Calculations with PET-MAD-S 1.6 in UPET 0.3.1 were used to locate the biaxial strain in the (001) plane at which the density of Si3GeSnPbN8 (Pm) came to 5.70 g/cm³, within 0.02 g/cm³. Only the settings -2, -1, 0, +1 and +2 % were available for the calculations.

The first run, at 0 %, gave 5.58 g/cm³. The next step followed from the fact that stretching a crystal usually lowers its density. Given that the value so far was too low, -2 % was evaluated and produced 5.73 g/cm³. The results at -2 % and 0 % bracketed the target. A run at -1 %, within this interval, gave 5.65 g/cm³. The search ended without a match. The neighbouring settings -2 % and -1 % bracketed the target of 5.70 g/cm³, yet both results were outside the tolerance. -2 % came closest, at 5.73 g/cm³, and a straight line between the two results reached the target at roughly -1.6 %.

All runs described above are listed below in the order in which they were carried out.

| strain (%) | density (g/cm³) |
|---|---|
| 0 | 5.58 |
| -2 | 5.73 |
| -1 | 5.65 |